## The volume per atom of MgSe (rock salt) as a function of biaxial strain in the plane normal to [001]

We searched for the biaxial strain in the plane normal to [001] that brought the volume per atom of MgSe (rock salt) to 20.28 Å³, to within 0.06 Å³, using PBE calculations in the unnamed plane-wave code. Only a fixed set of settings was available for the simulations: -3, -2.5, -2, 0, +0.5, +1, +1.5, +2, +2.5 and +3 %.

A first calculation at 0 % yielded 20.89 Å³. With the current value too high, the search drew on a basic fact: stretching a crystal usually gives it more volume. Following it, the next run was made at -2.5 % and gave 20.17 Å³. According to a linear estimate from the last two points, the target lay at about -2.12 %. The run at -2 %, the nearest setting, gave 20.31 Å³. The value was within the tolerance of the target, which ended the search after three runs.